Sought is the biaxial strain in the (0001) plane that brings the volume per atom of ZrHfC2 (R-3m) to 13.18 Å³, to within 0.03 Å³, as calculated with PBE in the unnamed plane-wave code. Runs can be done only at 0, +1, +2 and +3 %.

A first calculation at 0 % yields 12.81 Å³.

The value so far is too low. Since stretching a crystal usually gives it more volume, the next setting is +2 %, which gives 13.19 Å³.

This is within the tolerance, so the search ends here.

For exactly 13.18 Å³, interpolation between the runs suggests about +1.95 %.